Which of these 8 crystals of space group Pmn2_1 has a density of 5.7 g/cm³, within 0.2 g/cm³? We'll check them one by one, using rVV10 in VASP 6.6.1.

Here's the mean atomic mass of each candidate. That part is known already.

```
candidate  mean atomic mass (u)
GeSnSe2                   87.32
GeSnS2                    63.86
Pd2GeSn                  101.05
Sn2SeS                    87.11
Ge2SeS                    64.07
PbO                      111.60
WTe2                     146.35
GeSnO2                    55.83
```

We look at earlier results for crystals of space group Pmn2_1. Those with a higher mean atomic mass mostly show a higher density. So we choose with that in mind.

Start with Ge2SeS. It comes out at 4.5 g/cm³.

The value is too low, so we move to a higher mean atomic mass. We take Sn2SeS (87.11 u) and get 5.3 g/cm³.

Linear estimate: a mean atomic mass of about 98.63 u. Closest remaining: Pd2GeSn, at 101.05 u. Value: 8.9 g/cm³.

A linear estimate from the last two results says: mean atomic mass near 88.66 u. The nearest candidate left is GeSnSe2, with 87.32 u. Result: 5.4 g/cm³.

That was four runs in total. Put the results next to the search rule and we get a window for the mean atomic mass, from 87.32 u to 101.05 u. None of the untried crystals fits in that window. The nearest value we saw was for GeSnSe2: 5.4 g/cm³.